## Density of InPt3 (Cu3Au type) as a function of biaxial strain in the (001) plane

Which biaxial strain in the (001) plane brings the density of InPt3 (Cu3Au type) to 17.54 g/cm³? We accept results within 0.01 g/cm³. Each run is done with MACE 0.3.16 at the MACE-MPA-0 level. Runs can be done at -1.5, -1, -0.5 and 0 % and nowhere else. Any answer has to come from one of these settings.

At 0 %, the first calculation gives 17.42 g/cm³. So far the result is too low. From physics, stretching a crystal usually lowers its density. The next setting is chosen on the side this points to. -1 % gives 17.54 g/cm³. That is within the tolerance of the target. The search ends here.